This search uses PBEsol in VASP to find out at which biaxial strain in the (001) plane the in-plane stress of ZrTi7N4 (Cm) comes to 5.225 GPa, within 0.700 GPa. The available settings are limited to -2, -1, +1 and +2 %.

The first run, at -1 %, gives -3.211 GPa. +1 % comes next, because the value is too low and more stretching needs more tensile stress. This run gives 3.288 GPa. Using a straight line through the two latest runs, the estimate is about +1.6 %. The nearest setting available is +2 %. Result: 6.685 GPa. No setting hits the target. +1 % and +2 % are neighbouring settings whose results bracket 5.225 GPa, but neither is within tolerance. The closer one is +2 %, at 6.685 GPa, and a straight line between the two results crosses 5.225 GPa at about +1.6 %.